The task is to find the biaxial strain in the (0001) plane at which MgZnSe2 (P3m1) has a volume per atom of 24.05 Å³. A deviation of 0.05 Å³ is allowed. Each run is a calculation with PBEsol, done in Quantum ESPRESSO. A calculation is possible at -1.6, -0.8, 0, +0.8 and +1.6 %, but at no other setting.

First, a run at +1.6 %. This gives 24.65 Å³. We have a value that is too high. It is known that stretching a crystal usually gives it more volume. This points to 0 % as the next setting. That run gives 24.18 Å³. Fit a straight line to the last two points. The target falls at about −0.44 %. So the next run is at −0.8 %. It gives 23.95 Å³. Compare the neighbouring settings −0.8 % and 0 %. One result lies above 24.05 Å³ and one below. Neither is within the tolerance, so no setting fits. The nearer result belongs to −0.8 %: 23.95 Å³. A straight line between them meets the target at about −0.45 %.

We now collect the runs in one table. They appear in the order in which they were made.

| strain (%) | volume per atom (Å³) |
|---|---|
| 1.6 | 24.65 |
| 0 | 24.18 |
| −0.8 | 23.95 |